To find the share of S replaced by Br that gives CdS (wurtzite) a maximum gap near the Fermi level of 0.41 eV (within 0.04 eV), we ran a series of PBE calculations in Quantum ESPRESSO. Keep in mind that the calculations are available at 0, 5.56, 12.5 and 25 % and at no other settings.

A first calculation at 12.5 % returns 0.97 eV. That is too high, and a single run does not tell us which way to move. A second run at 5.56 % gives 1.05 eV. The last step went the wrong way, so the next run is at 25 %, on the other side. It gives 0.41 eV. This falls inside the tolerance, so no further runs are needed. In total the search took three runs.

Below is the complete list of runs, kept in the order in which they were done.

```
share replaced (%)  max. gap near the Fermi level (eV)
12.5                                              0.97
5.56                                              1.05
25                                                0.41
```